At what biaxial strain in the (001) plane does Ag3Sn (Pmmn) attain a density of 9.919 g/cm³, to within 0.020 g/cm³? Calculations with PBEsol in VASP are used to answer this. Within this study, a crystal can be evaluated at -2.4, -1.2, 0, +1.2 and +2.4 % only.

At 0 %, the initial calculation yields 10.113 g/cm³. So far the value is too high. It is known that stretching a crystal usually lowers its density. The search therefore moves to +2.4 %, and the result is 9.907 g/cm³. The target of 9.919 g/cm³ is thereby met within the tolerance, and the search stops here.